Runs with PBE in the unnamed plane-wave code determine at which biaxial strain in the (001) plane the minimum direct gap of Sr3Hf2O7 (I4/mmm) equals 3.99 eV, within 0.01 eV. The available runs cover -1.6, -0.8, 0, +0.8 and +1.6 % and no other settings.

The first run, at 0 %, gives 3.84 eV.
The first result falls short of the target, but one point does not fix the direction. A run at +1.6 % gives 3.71 eV.
A straight line through the last two runs reaches the target at about -1.85 %. The nearest available setting is -1.6 %, which gives 3.99 eV.
The result matches the target of 3.99 eV within the tolerance, and the search stops after three runs.